The task is to find the pressure that brings the Fermi velocity of TaAl2Ni (I4/mmm) to 2.586 ×10⁵ m/s within 0.008 ×10⁵ m/s. I use optB88-vdW in SIESTA for each run. Runs are only possible at 0, 1.5, 3, 4.5 and 6 GPa.

At 0 GPa I obtain 2.545 ×10⁵ m/s.

Starting from the extreme setting gave a value that is too low, so I move inward to 1.5 GPa. The result is 2.588 ×10⁵ m/s.

This satisfies the tolerance, so no further run is needed.